Among 14 crystals that contain gallium, a crystal with an effective hole mass of 0.23 mₑ within 0.02 mₑ is sought. The candidates are calculated one after another with r2SCAN in GPAW. The following table lists the candidates together with their band gap, taken from earlier calculations.

```
candidate	structure	band gap (eV)
GaP	wurtzite	1.739
YScGaN3	P3m1	1.196
AlGa2In3As6	Cm	0.483
Ga6SbAs5	P31m	0.606
GaCuSeS	Pmm2	0.495
Ga2GeS	I-42d	1.175
GaSb	wurtzite	0.463
Al3Ga3In2As8	C2	0.951
Al5GaN6	P31m	4.402
AlGa5In2As8	Cm	0.752
GaB3As4	P-43m	0.696
GaAgSe2	I-42d	0.811
Ga2In2AsP3	Pm	1.016
Ga2CuAsS2	I-4m2	0.366
```

For crystals that contain gallium, it is known from earlier results that the effective hole mass is mostly larger where the band gap is larger. This relation served as a guide in the search.

The first candidate is GaB3As4, for which an effective hole mass of 0.20 mₑ is obtained.

To raise the result, a crystal with a larger band gap is selected: GaAgSe2 (0.811 eV). Its calculation yields 0.25 mₑ.

The target of 0.23 mₑ is reached within the tolerance, and the search was completed after two runs with this crystal.